### Which of the crystals that contain rubidium reaches a given maximum zone-centre phonon frequency without LO shift

Among 10 crystals that contain rubidium, the search looks for one with a maximum zone-centre phonon frequency without LO shift of 543.3 cm⁻¹ (within 30.0 cm⁻¹). Each candidate is calculated separately with SevenNet-l3i5 in SevenNet.

The search uses the mean atomic mass of each candidate, already known and given in this table.

| candidate | structure | mean atomic mass (u) |
|---|---|---|
| RbZnCO3F | P-6m2 | 33 |
| RbKFe4As4 | Cmmm | 65 |
| RbScRu2O6 | P4/mmm | 43 |
| CsRbGeF6 | P3m1 | 45 |
| RbO | Immm | 51 |
| RbCuSe | half-Heusler | 76 |
| RbKCa2F6 | Fm-3m | 32 |
| RbSrFe4As4 | C2/m | 70 |
| CsRbGa6 | Cm | 80 |
| RbTaO3 | Amm2 | 63 |

Within crystals that contain rubidium, previous results show an opposite trend between the two properties: as the mean atomic mass increases, the maximum zone-centre phonon frequency without LO shift mostly decreases. The next candidate is chosen with this in mind.

RbCuSe is calculated first, with a result of 159.0 cm⁻¹. The last result is too low, so a crystal with a lower mean atomic mass is next: RbTaO3, whose mean atomic mass is 63 u. It gives 542.6 cm⁻¹. It matches the target of 543.3 cm⁻¹, so the search ends here.